This search goes through 14 calcium-doped crystals to find one whose change in volume per atom is 3.875 %, within 0.100 %. Candidates are run one at a time with MACE-MPA-0 in MACE 0.3.16.

Earlier calculations have already provided the distance to the site's neighbours of these candidates. They are listed here.

```
candidate,crystal structure,defect,mean distance to neighbours (Å)
SnO2,P4_2/mnm,"Ca-doped, cell of 24 atoms",2.2599
YSc2N3,Immm,"Ca-doped, cell of 30 atoms",2.4230
Y2ScInN4,R-3m,"Ca-doped, cell of 32 atoms",2.4499
SrLu2O4,Cmcm,"Ca-doped, cell of 28 atoms",2.5319
K2MgH4,I4/mmm,"Ca-doped, +3.6% biaxial strain in the (001) plane, cell of 63 atoms",2.5472
NaLaO2,I4_1/amd,"Ca-doped, cell of 32 atoms",2.3557
LuF3,P-3m1,"Ca-doped, +1.2% biaxial strain in the (0001) plane, cell of 36 atoms",2.3669
LuYSe2F2,R-3m,"Ca-doped, cell of 24 atoms",2.9148
LaY2ScO6,R3,"Ca-doped, cell of 30 atoms",2.3575
BaAu5,P6/mmm,"Ca-doped, cell of 36 atoms",3.5503
Sr2PH,P3m1,"Ca-doped, cell of 36 atoms",2.8573
LiNbO3,R3c,"Ca-doped, cell of 40 atoms",2.3370
KBa2AsBr2,P-6m2,"Ca-doped, cell of 24 atoms",3.3765
YC2,I4/mmm,"Ca-doped, cell of 24 atoms",2.6755
```

In earlier results for calcium-doped crystals, the change in volume per atom has mostly been smaller where the distance to the site's neighbours is larger, so the distance to the site's neighbours serves as a guide for picking candidates.

Our first calculation, for Ca-doped YSc2N3, gives a change in volume per atom of 0.170 %.

The result is below the target. We move to a crystal with a smaller distance to the site's neighbours, Ca-doped SnO2 at 2.2599 Å, and obtain 3.825 %.

Since this matches 3.875 % within the tolerance, the search ends with this crystal.